**Finding a suitable formation energy among crystals of four elements**

Using PBEsol in CP2K, we calculate the formation energy of 14 crystals of four elements one at a time until one reaches -3.3947 eV/atom, within 0.1000 eV/atom. The following table gives the mean atomic mass, already available for all candidates.

| candidate | structure | mean atomic mass (u) |
|---|---|---|
| Ta2NbPC2 | Pm | 84.97 |
| LaGa2BiO6 | P4/mmm | 58.33 |
| Ba2NaClO6 | Fm-3m | 42.91 |
| TiNb3C2N2 | R3m | 47.33 |
| ZrHf2AsC | R3m | 107.03 |
| Fe6CoNi2Pt | P4mm | 70.65 |
| HfNiSiGe | Pmn2_1 | 84.47 |
| ZrHfTi2O8 | I-4 | 41.12 |
| Si2GeSnO8 | Imm2 | 31.29 |
| Cs4CdPb3Br12 | Im-3m | 111.22 |
| Ti2SnPbO6 | P4/mmm | 51.76 |
| BaSrTi2O6 | I4mm | 41.67 |
| Li2TaSbO6 | R-3 | 41.26 |
| YScAl2O6 | R3 | 28.38 |

For crystals of four elements, earlier results indicate that the formation energy is mostly higher where the mean atomic mass is higher. This relation helps in choosing which candidate to try.

Starting with Ti2SnPbO6, we obtain a formation energy of -2.3158 eV/atom. This is too high, so a crystal with a lower mean atomic mass is chosen next: YScAl2O6, with a mean atomic mass of 28.38 u. It gives -3.3331 eV/atom. The search thus ends with this crystal, which matches the target of -3.3947 eV/atom within the tolerance. In total it took two runs.